Search over thickness of a film with (110) faces for the minimum direct gap of CuInS2 (I-42d)

This search looks for the thickness of a film with (110) faces that gives CuInS2 (I-42d) a minimum direct gap of 1.23 eV, with a tolerance of 0.04 eV. All runs use r2SCAN in VASP 6.6.1. The available settings are limited to 3.9, 5.8, 7.8 and 9.7 Å.

The first run, at 9.7 Å, gives 0.91 eV.

With the extreme setting, the first result was too low. The search therefore continued on the one remaining side with 5.8 Å, which gave 1.23 eV. The value is close enough to the target, so no further run is needed. The search took two runs.